**Finding the thickness of a film with (10-10) faces at which InAs (wurtzite) reaches a given band gap**

The task is to find the thickness of a film with (10-10) faces at which InAs (wurtzite) has a band gap of 2.1 eV, within 0.1 eV, using HSE06+D3(BJ) in VASP. The crystal structures were relaxed with r2SCAN beforehand. Calculations are available only at the following settings: 3.7, 7.4, 11.2 and 14.9 Å.

The search begins at 14.9 Å, with a result of 1.0 eV. Because the first setting lay at the limit of the range and the value came out too low, only one side is left to search. The run at 7.4 Å gives 1.5 eV. Still short of the target, the next run goes further, to 3.7 Å, and yields 2.1 eV. This is within the tolerance, which ends the search after three runs.